We search among 13 crystals that contain lead for one with a mean nearest-neighbour distance of 2.19 Å within 0.04 Å, computing one candidate after the other with PBEsol in VASP.

The table below lists the known mean atomic mass of each candidate.

```
candidate           mean atomic mass (u)
Si4Sn3Pb9 (P3m1)                   145.8
Al2PbO4 (Ama2)                      46.5
Sn4Pb6Te6Se3S (C2)                 137.6
Si3Sn3Pb4 (Cm)                     126.9
PbO2 (P4_2/mnm)                     79.7
GePb2Se3 (P3m1)                    120.7
BaLaPbPO6 (F-43m)                   61.0
SrAl2PbO6 (R32)                     44.5
ZnPbSe2 (P-4m2)                    107.6
Pb4Te2SeS (Cm)                     149.4
Ag2PbAsP (P4mm)                    105.8
ZnPbTe2 (R-3m)                     131.9
ZrRuPb2O6 (P4/mmm)                  70.3
```

Earlier results on crystals that contain lead guide the search. In that group, crystals whose mean atomic mass is higher mostly have a larger mean nearest-neighbour distance.

The search begins with BaLaPbPO6 and obtains 2.03 Å. We need a higher mean atomic mass and take PbO2, with 79.7 u. It returns 2.17 Å. The result satisfies the target 2.19 Å, so the search ends here. It takes two runs.